To find a surface energy of 1.07 J/m², within 0.01 J/m², among 9 films that contain antimony, we calculate the surface energy of single candidates in turn, with PET-MAD-S 1.6+D3(BJ) in UPET.

We start from values of mean nearest-neighbour distance that were already calculated for every candidate:

| candidate | crystal structure | film | mean nearest-neighbour distance (Å) |
|---|---|---|---|
| Al2SbAs(11-20) | R3m | 6.2 Å | 2.485 |
| AlGa2SbP2(11-20) | P3m1 | 6.1 Å | 2.389 |
| Ga3SbAsP(11-20) | P3m1 | 8.2 Å | 2.418 |
| Al2SbP(11-20) | R3m | 8.2 Å | 2.419 |
| AlGaSbP(11-20) | R3m | 8.3 Å | 2.414 |
| SrCaSbI(110) | P4/mmm | 16.5 Å | 3.165 |
| Ga5SbAs4(11-20) | R3m | 4.1 Å | 2.429 |
| AlGa2InSb4(11-20) | P3m1 | 8.8 Å | 2.655 |
| AlBSbAs(11-20) | R3m | 5.8 Å | 2.180 |

For films that contain antimony, earlier results suggest that mean nearest-neighbour distance and surface energy mostly move in opposite directions. A candidate with a larger mean nearest-neighbour distance is therefore likely to have a lower surface energy, and we choose accordingly.

We begin with Ga3SbAsP(11-20), for which the calculation gives 0.73 J/m². This is too low, so we turn to a crystal with a smaller mean nearest-neighbour distance: AlGa2SbP2(11-20), whose mean nearest-neighbour distance is 2.389 Å. It gives 0.83 J/m². Since we are below the target, we choose a crystal with a smaller mean nearest-neighbour distance. AlBSbAs(11-20), at 2.180 Å, gives 1.07 J/m². This crystal meets the requirement, which completes the search.